Among 10 crystals of space group I4mm, one with a longitudinal speed of sound of 6.193 km/s, within 0.100 km/s, is wanted. The calculations are done with SevenNet-0 in SevenNet 0.13.0, candidate by candidate.

The mean nearest-neighbour distance of each candidate is known from earlier calculations and is listed below.

```
candidate	mean nearest-neighbour distance (Å)
ScIrSi3	2.46
Sr3ZrRuO7	2.17
Co2Ni2RuSi10	2.34
HfPtBi	2.90
CaLaAlO4	2.06
Ti4V4Mn4Fe3Co	2.49
La4Sn3PbO4	2.63
Al6Co2Pt2RhRu	2.55
CoNiRuSi6	2.35
La4BiSb	3.33
```

The choice of candidate is guided by earlier results for crystals of space group I4mm, in which a larger mean nearest-neighbour distance mostly came with a lower longitudinal speed of sound.

The first candidate is CoNiRuSi6, with a longitudinal speed of sound of 5.790 km/s. The value lies below the target. We therefore choose a crystal with a smaller mean nearest-neighbour distance, namely Sr3ZrRuO7 (2.17 Å), which gives 6.159 km/s. That is close enough to 6.193 km/s, and the search among the crystals is complete.